### Adjusting the pressure until BaSnSO2 (P4/mmm) has the required volume per atom

I looked for the pressure at which the volume per atom of BaSnSO2 (P4/mmm) hits 17.55 Å³ (tolerance 0.05 Å³), using PBEsol in VASP. Runs are only available at 0, 1.5, 3 and 6 GPa.

Starting at 0 GPa: 17.85 Å³. Since pressure lowers the volume per atom and the value so far is too high, 3 GPa is the next setting to try. It gives 17.33 Å³. The last two runs, joined by a straight line, put the target near 1.7 GPa. The closest available, 1.5 GPa, gives 17.58 Å³. That meets the target of 17.55 Å³ within the tolerance, so no further runs are needed.